# Tuning the band gap of Ga4AsP3 (P-4m2) by biaxial strain in the (001) plane

We want the biaxial strain in the (001) plane at which Ga4AsP3 (P-4m2) has a band gap of 1.70 eV, with a tolerance of 0.01 eV. Each run is a G0W0@PBEsol calculation in VASP. The structures used here are not relaxed with the same method. They were relaxed earlier with LDA. Runs can be done at -2.4, -1.6, -0.8 and 0 %, and at no other setting.

Starting at -2.4 %, the calculation gives 1.61 eV. The result of the first run, made at the edge of the range of settings, was below the target. This leaves settings on one side only. Of these, -0.8 % is run next, with the result 1.77 eV. A straight line through the last two runs reaches the target at about -1.50 %. The nearest available setting is -1.6 %, and it gives 1.69 eV. The run at -1.6 % gives 1.69 eV and meets the target. In total, three runs were made.